# Search over isotropic strain for a target shortest interatomic distance of WS2 (P6_3/mmc)

For WS2 (P6_3/mmc), the isotropic strain is sought at which the shortest interatomic distance equals 2.394 Å to within 0.001 Å. The runs were made in the unnamed plane-wave code with PBE+D3(BJ). The choice of setting is confined to -3, -2.4, -1.8, -1.2, -0.6 and 0 %, as runs cannot be performed anywhere else.

A first run was made at 0 %, giving 2.407 Å.

It is known that stretching the lattice lengthens the bonds. As the current value is too high, -1.8 % is chosen for the next run, and a value of 2.394 Å is obtained.

The result lies within the tolerance of the target, and no further runs are made. In total, two runs were required.